# Working out the pressure needed for a given lattice parameter a in Al3Cu3N2F6 (P-4m2)

We wanted to find the pressure at which Al3Cu3N2F6 (P-4m2) had a lattice parameter a of 3.90 Å, give or take 0.01 Å. For that we ran PET-MAD-S 1.6 in UPET 0.3.1. Only the settings 0, 2, 4 and 8 GPa are admissible for the calculations.

Our first try was at 8 GPa, which came out at 3.83 Å. Since pressure usually shortens the lattice parameters, and our value was too low, we went to 2 GPa next. It came out at 3.88 Å.

We drew a straight line through the last two points, which hit the target near -0.4 GPa. We ran at 0 GPa, the closest setting we had, and got 3.90 Å. This result was close enough to the target of 3.90 Å, and the search ended after three runs.